Identifying a crystal with the target density among crystals of space group R-3m that contain selenium

Which of 11 crystals of space group R-3m that contain selenium has a density of 4.91 g/cm³ within 0.10 g/cm³? The density is calculated with r2SCAN+rVV10 in VASP, one candidate at a time. Known values of mean atomic mass for the candidates are given below.

| candidate | mean atomic mass (u) |
|---|---|
| TlBiSe2 | 142.83 |
| LiAsSe2 | 59.95 |
| AgAsSe2 | 85.18 |
| Mo2PSe2 | 76.16 |
| HgAsSe2 | 108.36 |
| La2Se3 | 102.95 |
| Bi2Se3 | 130.97 |
| Bi2Te2Se | 150.43 |
| As2Te2Se | 96.80 |
| Sb2Te2Se | 115.54 |
| LiInSe2 | 69.93 |

Since earlier results for crystals of space group R-3m that contain selenium show that a higher mean atomic mass mostly goes with a higher density, the choice follows this trend.

Bi2Se3 comes first and gives 7.48 g/cm³.

Being too high, the result calls for a lower mean atomic mass. LiAsSe2, with 59.95 u, gives 4.93 g/cm³.

This crystal matches the target of 4.91 g/cm³ within tolerance and is the one sought, found after two runs.